The question is at which share of S replaced by Se the lattice parameter a of Sc4S3O3 (R32) comes to 5.8478 Å, within 0.0060 Å. It is settled by PBE calculations run in the unnamed plane-wave code. The settings open to us are limited to 0, 33.3, 66.7 and 100 %.

At 100 % the result is 5.9658 Å.

First run at an end of the range: too high. Remaining settings all lie on one side, and 33.3 % is next, with 5.9109 Å.

The step helped but fell short. Continuing to 0 % gives 5.8491 Å.

The search ends with this run, as the result lies within the tolerance.